For TaC (rock salt), the share of Ta replaced by Hf is varied until the lattice parameter c is within 0.008 Å of 4.533 Å. All runs use PBE in VASP. Calculations are available only at 0, 33.3, 66.7 and 100 %.

A first calculation at 66.7 % gives 4.579 Å. The result is too high. A second point at 0 % is needed to establish the direction. It gives 4.482 Å. A straight line through the last two runs reaches the target at about 35 %. The nearest available setting is 33.3 %, which gives 4.530 Å. This is within the tolerance, and the search ends.